## Selecting from crystals that contain zinc by minimum direct gap

We are given 12 crystals that contain zinc. We look for one whose minimum direct gap equals 3.177 eV to within 0.100 eV. Each candidate is calculated separately with r2SCAN in VASP. Before these calculations, all structures had been relaxed with PBEsol. We already have the mean atomic mass for each crystal. It is shown in the table.

| candidate | structure | mean atomic mass (u) |
|---|---|---|
| Mg2ZnHgTe4 | Cm | 103.12 |
| Zn3Cd2O5 | I-4m2 | 50.10 |
| MgZn3O4 | I-42m | 35.56 |
| MgZnSn2O6 | Cm | 42.31 |
| Sc2ZnO4 | R3m | 31.33 |
| ZnCu2GeSe4 | I-4 | 72.62 |
| ZnSnO3 | R3c | 46.42 |
| Zn5Cd3S8 | P3m1 | 57.54 |
| ZnBeSe2 | R3m | 58.08 |
| Mg3Zn2O5 | Immm | 28.37 |
| MgZn6O7 | C2/m | 37.76 |
| MgZnHg3Te5 | Imm2 | 132.95 |

We can use a trend found in earlier results for crystals that contain zinc. In these crystals, the minimum direct gap is mostly smaller where the mean atomic mass is higher. That guides our choice.

The first candidate is Mg2ZnHgTe4. Its minimum direct gap comes out as 1.346 eV. The result falls short of the target. The next candidate should have a lower mean atomic mass. We take Zn3Cd2O5, whose mean atomic mass is 50.10 u, and obtain 0.448 eV. For Zn3Cd2O5, the value went the wrong way. So the mean atomic mass does not fully determine the outcome. The search goes on. We are below the target. We therefore move to a lower mean atomic mass. The candidate Mg3Zn2O5 has 28.37 u and gives 3.131 eV. This is within the tolerance. So this crystal is the one we were looking for.